Calculations with PBE in CP2K 2026.2 determine the biaxial strain in the (001) plane that brings the mean nearest-neighbour distance of Na2CaOF2 (P4/mmm) to 2.293 Å within 0.001 Å. Calculations can be run at -1, -0.5, 0, +0.5 and +1 % and at no other settings.

Starting at 0 %, the result is 2.302 Å. Too high, direction unknown from one run. Second run at -0.5 % gives 2.306 Å. By a straight line through the last two runs, the target lies at about +1.12 %. Run at +1 %, the nearest available: 2.293 Å. The search is complete after three runs, as this result lies within tolerance.